## Screening crystals of space group Fd-3m for a given minimum direct gap

Search over 12 crystals of space group Fd-3m for a minimum direct gap of 2.56 eV, to within 0.10 eV. Calculations: HSE06 in VASP, one crystal at a time. Before these runs the structures were relaxed with a different method, PBE.

Before starting, the mean atomic mass of each crystal is available, as follows.

```
candidate  mean atomic mass (u)
La2Si2O7                     41
AgNbO3                       50
Y2Hf2O7                      59
TaAgO3                       67
TiO2                         27
SnSe2                        92
Ge3N4                        39
VAgO3                        41
Y2Zr2O7                      43
Si3N4                        20
AgSbO3                       56
Y2Ti2O7                      35
```

Earlier results for crystals of space group Fd-3m show that those with a higher mean atomic mass mostly have a smaller minimum direct gap. Used this to choose the next candidate.

The first crystal calculated is La2Si2O7, giving 5.48 eV. Going to a higher mean atomic mass because the value is too high: TaAgO3, mean atomic mass 67 u, result 3.17 eV. That is above the target. Moved to a higher mean atomic mass with SnSe2, at 92 u. Result: 1.20 eV. No crystal found. From what has been calculated, and from the rule the search followed, a suitable crystal ought to have a mean atomic mass somewhere between 67 u and 92 u. None of the candidates not yet tried sits in that interval. The nearest value obtained was that of TaAgO3, 3.17 eV.